## Adjusting the pressure to reach a target maximum zone-centre phonon frequency without LO shift in NiAs (NiAs type)

A value of the pressure is looked for at which the maximum zone-centre phonon frequency without LO shift of NiAs (NiAs type) lies within 2.0 cm⁻¹ of 336.6 cm⁻¹. The calculations are done in UPET 0.3.1 with PET-MAD-S 1.6. It should be kept in mind that runs are possible at 0, 2.5, 5 and 10 GPa and at no other settings.

The first run is made at 0 GPa, and a value of 294.9 cm⁻¹ is obtained.

The search was started at an extreme setting, and the result came out too low. Only one direction is left open. With 5 GPa, the next run yields 317.3 cm⁻¹.

A linear estimate from the last two runs puts the target at about 9.3 GPa. Since the nearest setting that can be used is 10 GPa, the next run is made there. It gives 337.8 cm⁻¹.

The required accuracy has been reached, and the search is finished with three runs.

In the following table, the runs are shown in the sequence in which they were made.

```
pressure (GPa)  max. phonon at Γ, no LO shift (cm⁻¹)
0                                              294.9
5                                              317.3
10                                             337.8
```